Search for a specified electron affinity among films that contain oxygen

The objective is to find, among 12 films that contain oxygen, a crystal whose electron affinity is 3.136 eV within 0.200 eV. Each candidate is calculated separately with PBEsol in VASP. Structural relaxation was carried out in advance with PBE, not with the method used for the values reported here. Values of the band gap from earlier calculations are available for all candidates and are tabulated below.

```
candidate       crystal structure    film  band gap (eV)
ZnWO4(010)                   P2/c  11.6 Å          2.872
GeO2(0001)                 P3_221   7.7 Å          2.495
HfO2(100)                P4_2/nmc   9.0 Å          3.113
ZrTiO4(100)                  C2/m  10.3 Å          1.909
GeSnO4(010)                  Cmmm   6.6 Å          1.219
Ta2O5(100)                   Cmmm   3.9 Å          2.902
ZnO(10-10)               wurtzite   5.7 Å          1.274
KClO3(100)                   Pnma  20.7 Å          5.328
Sr2HfTiO6(100)               I4/m  11.3 Å          2.935
LiSiNO(100)                Pca2_1   7.9 Å          3.473
SiO2(100)                  Pna2_1  10.3 Å          2.253
AlHO2(110)                   Pnma   6.9 Å          3.106
```

Earlier results for films that contain oxygen show that those with a larger band gap mostly have a smaller electron affinity. This guides the choice of the next candidate.

1. The initial candidate is AlHO2(110), which gives 2.868 eV.
2. To raise the result, the next crystal has a smaller band gap: Ta2O5(100), at 2.902 eV. Its calculation gives 3.919 eV.
3. The result lies above the target, so Sr2HfTiO6(100) is taken next because of its larger band gap of 2.935 eV. It gives 3.207 eV.

The search concludes with Sr2HfTiO6(100), whose value of 3.207 eV is within tolerance of the target of 3.136 eV.